Using PBEsol in SIESTA, we work through 9 crystals that contain lanthanum, one at a time, in search of a density of states near the Fermi level of 0.48 states/eV per atom within 0.04 states/eV per atom. Previous calculations already determine the volume per atom for every candidate, which the table summarises.

| candidate | structure | volume per atom (Å³) |
|---|---|---|
| LaAl2 | cubic Laves | 21.8 |
| LaGe | Pnma | 26.2 |
| La3ZrO | Pm-3m | 25.2 |
| La2CuO4 | I4/mmm | 14.1 |
| La2Sb | I4/mmm | 31.9 |
| LaPt2 | cubic Laves | 19.4 |
| La2As | I4/mmm | 28.2 |
| LaMnAg2 | P4/mmm | 20.4 |
| LaAl3Cu | I4mm | 19.3 |

Earlier results establish a rule that holds for crystals that contain lanthanum: the volume per atom and the density of states near the Fermi level mostly rise together. This rule steers the search.

We begin with LaGe, which gives 0.85 states/eV per atom. The result is too high. A smaller volume per atom points to LaMnAg2, with 20.4 Å³, and the calculation gives 0.72 states/eV per atom. This is too high, so we turn to a crystal with a smaller volume per atom: LaAl3Cu, with 19.3 Å³, which gives 0.28 states/eV per atom. Drawing a straight line through the two latest results, we expect the target at a volume per atom of about 19.8 Å³. We take LaPt2, at 19.4 Å³ the closest left, and obtain 0.38 states/eV per atom. None of the untried candidates has a volume per atom between 19.4 Å³ and 20.4 Å³, the range in which the results so far and the search rule place the wanted crystal. The search therefore ends after four runs without finding it. The closest value belongs to LaPt2, at 0.38 states/eV per atom.